We want to find the biaxial strain in the (001) plane at which CoNi2PdSi4 (Pm) has an in-plane stress of -4.877 GPa, to within 0.900 GPa, using PBEsol in Quantum ESPRESSO 7.5. Only the settings -3, -1.5, +1.5 and +3 % are available for runs, so the search is limited to these.

A first run at +1.5 % comes out at 4.295 GPa.
Our current value is too high. Physics points the way here: more stretching needs more tensile stress. Following that, we moved to -1.5 % and obtained -4.896 GPa.
The result is within the tolerance, which completes the search after two runs.
By interpolation between the runs, exactly -4.877 GPa corresponds to about -1.49 %.